The task: find the pressure at which the mean nearest-neighbour distance of AlPt (P2_13) comes to 2.5787 Å, within 0.0010 Å. The runs use LDA in GPAW 26.7.0. For this search, the available settings are 0, 2.5, 5 and 7.5 GPa. Values in between cannot be calculated.

We start at 2.5 GPa. The result is 2.5697 Å.

Our value is too low. Because pressure usually brings the atoms closer together, the search moves toward 0 GPa. That run gives 2.5787 Å. Target reached: 0 GPa gives 2.5787 Å. The search needed two runs.